Minimum direct gap of FeF2 (rutile) as a function of biaxial strain in the (001) plane

Target: a minimum direct gap of 0.40 eV within 0.01 eV for FeF2 (rutile). Variable: biaxial strain in the (001) plane. Calculations: WC, PySCF 2.15.1. The crystal structures were relaxed beforehand with r2SCAN. Restriction: the setting is limited to -1, 0, +1 and +2 %.

First run, at −1 %: 0.57 eV. Since the first run already sat at an end of the range and came out too high, every remaining candidate lies on one side of it. Next: 0 %. Result: 0.53 eV.

The last step went the right way but not far enough, so +1 %, further on, is next. It gives 0.47 eV. The linear estimate is about +2.2 %, and the nearest setting available is +2 %. It gives 0.40 eV. That meets the target of 0.40 eV within the tolerance, so no further run is needed.